Calculations with WC in SIESTA, one candidate at a time, are used to find which of 8 point defects in crystals that contain magnesium has a defect formation energy of 2.37 eV, within 0.10 eV. For each candidate, the outward shift of the neighbours is available from earlier calculations, as listed here.

| candidate | crystal structure | defect | mean outward shift of neighbours (Å) |
|---|---|---|---|
| Mg3Zn2CdO6 | P3m1 | Zn-on-Mg antisite (site 2 of 3), cell of 36 atoms | −0.01 |
| LiMg2Pt | R-3m | Mg-on-Li antisite, +2% biaxial strain in the (111) plane, cell of 32 atoms | 0.07 |
| MgZnO2 | P4/mmm | Mg-on-Zn antisite, −0.75% biaxial strain in the (001) plane, cell of 32 atoms | −0.02 |
| MgCdTe2 | P3m1 | Cd-on-Mg antisite, cell of 36 atoms | 0.02 |
| MgZn2O3 | C2/m | O vacancy (site 2 of 4), cell of 23 atoms | −0.05 |
| Mg2Ge | antifluorite | Ge-on-Mg antisite, cell of 24 atoms | 0.01 |
| Mg2ZnCdTe4 | Cm | Te vacancy (next to 3 Mg and 1 Zn), cell of 31 atoms | −0.25 |
| MgCd2S3 | P3m1 | S vacancy (next to 4 Cd), cell of 23 atoms | −0.40 |

Earlier calculations on point defects in crystals that contain magnesium show that the defect formation energy mostly decreases as the outward shift of the neighbours increases. This rule, which we apply only to point defects in crystals that contain magnesium, guides the choice.

1. Starting with the Cd-on-Mg antisite in MgCdTe2, we find a defect formation energy of 1.05 eV.
2. Since the value is too low, we look for a smaller outward shift of the neighbours. The O vacancy in MgZn2O3, at −0.05 Å, gives 5.15 eV.
3. This is too high, so we turn to a crystal with a larger outward shift of the neighbours: the Ge-on-Mg antisite in Mg2Ge, with 0.01 Å. It gives 0.71 eV.
4. From a straight line through the last two results we estimate an outward shift of the neighbours of −0.01 Å. The nearest candidate left is the Zn-on-Mg antisite in Mg3Zn2CdO6, with −0.01 Å, giving 2.35 eV.

The result fits the target of 2.37 eV, so this is the crystal we wanted. In all, the search took four runs.